For 9 crystals that contain zirconium, the question is which one reaches a band gap of 7.211 eV within 0.200 eV. One candidate after another is calculated with PBEsol0, using VASP. Before these calculations, all structures had been relaxed using PBEsol. For all candidates, the mean atomic mass is known already, as listed here.

```
candidate      structure  mean atomic mass (u)
BaZrO3            I4/mcm                  55.3
ZrHf2TiO8          P-42m                  52.0
Zr2HfSn3N8          C2/m                  59.2
ZrHfO4              Cmmm                  55.6
BaSrZr2O6           Pmm2                  50.3
ZrTiPb2O6           Pmm2                  64.9
ZrHfSi2O8          I-4m2                  37.8
ZrO2                C2/m                  41.1
ZrNiSn      half-Heusler                  89.5
```

Among crystals that contain zirconium, a higher mean atomic mass has mostly gone with a smaller band gap in earlier results. The choice of candidate follows this.

The search starts with BaSrZr2O6, whose band gap is found to be 5.503 eV.

The value is below the target. Moving to a lower mean atomic mass, the search turns to ZrHfSi2O8 (37.8 u), which gives 7.346 eV.

With this value inside the tolerance, the search is complete after two runs.